At which biaxial strain in the (001) plane does the volume per atom of BaSrTi2O6 (Fm-3m) come to 12.64 Å³, within 0.02 Å³? We answer this with calculations using r2SCAN in VASP. We restrict the calculations to the settings -0.75, 0, +0.75 and +1.5 %, since the setup admits no others.

We start at -0.75 % and obtain 12.27 Å³.

The current value is too low. Since stretching a crystal usually gives it more volume, the search moves to 0 %, which gives 12.39 Å³.

The last two runs define a line that meets the target at roughly +1.56 %. We take the nearest setting, +1.5 %, and get 12.65 Å³.

This is close enough to the target of 12.64 Å³, and the protocol ends after three runs.

The table below lists all runs described above, in the order in which we make them.

```
strain (%)	volume per atom (Å³)
-0.75	12.27
0	12.39
1.5	12.65
```